## A search through crystals that contain nickel for a given volume per atom

Which of 11 crystals that contain nickel has a volume per atom of 20.782 Å³, within 0.400 Å³? We calculate the volume per atom for one candidate at a time. Each run uses PET-OMat-S in UPET.

The mean atomic mass is already known for each candidate. The table lists it.

| candidate | structure | mean atomic mass (u) |
|---|---|---|
| AlNiCu | half-Heusler | 49.7 |
| Sr2NiReO6 | I4/m | 51.6 |
| NiAgP | Pnma | 65.8 |
| FeCoNi2 | Cmmm | 58.0 |
| Ni6Pd | Immm | 65.5 |
| NiAgSn8 | C222 | 111.6 |
| InNiCuSn | Pmm2 | 88.9 |
| Mn2Ni5Pt | Pmmm | 74.8 |
| Fe4Co3Ni | Im-3m | 57.4 |
| Mn2NiAuPb2 | R3m | 130.0 |
| Al3CoNiIr | P4mm | 65.1 |

For crystals that contain nickel, earlier results link two properties. A higher mean atomic mass mostly comes with a larger volume per atom. We pick candidates with this in mind.

First comes AlNiCu. The calculated volume per atom is 14.337 Å³. The result is below the target. The next candidate should have a higher mean atomic mass. We take InNiCuSn, whose mean atomic mass is 88.9 u. It gives 17.784 Å³. The last two results give a linear estimate. The target should lie at a mean atomic mass of about 123.0 u. Among those left, Mn2NiAuPb2 is closest at 130.0 u. It yields 20.652 Å³. The tolerance is met. We have found the crystal we were looking for.